Which of 13 crystals of space group I-4 has a band gap of 1.42 eV within 0.08 eV? Candidates are calculated one after the other with PBEsol in the unnamed plane-wave code.

Values of volume per atom for each candidate, from earlier calculations, are listed below.

```
candidate    volume per atom (Å³)
Na2CuPS4                     20.5
CdCuAgSiTe4                  28.8
Tl2CuAgTe4                   32.3
InAg2BS4                     19.6
GeSnSe4                      28.7
ZnCdGe2P4                    20.9
GaInAu2S4                    22.1
AlCu2BSe4                    18.8
ScGaCu2Se4                   22.5
CuAgHgSnSe4                  25.7
MgCdPb2Sb4                   35.9
ZrHfTiGeO8                   10.4
MnCu2SnS4                    19.6
```

For crystals of space group I-4, earlier results indicate that a larger volume per atom mostly goes with a smaller band gap. The next candidate is chosen on this basis.

For MgCdPb2Sb4, the first candidate, the calculated band gap is 0.00 eV. Since the value is below the target, CuAgHgSnSe4 is chosen next for its smaller volume per atom of 25.7 Å³. It yields 0.00 eV. Too low. Moving to a smaller volume per atom, the next run is AlCu2BSe4 (volume per atom 18.8 Å³), with a result of 1.38 eV. This is the required crystal. The search is complete after three runs.